We require the pressure that brings the density of Na3YBr6 (Fm-3m) to 3.72 g/cm³ (tolerance 0.03 g/cm³). Runs were made with VASP 6.6.1 at the r2SCAN level. Only the settings 0, 2, 4 and 6 GPa are available for calculation.

The first run, at 0 GPa, gives 3.07 g/cm³. It is known that pressure raises the density. As the present value is too low, the next run uses 2 GPa, which returns 3.34 g/cm³. Drawing a straight line through the two most recent results puts the target near 4.8 GPa. At 4 GPa, the closest available setting, the result is 3.54 g/cm³. A straight line through the last two runs reaches the target at about 5.8 GPa. The nearest available setting is 6 GPa, which gives 3.71 g/cm³. This meets the target of 3.72 g/cm³ within tolerance. The search is complete after four runs.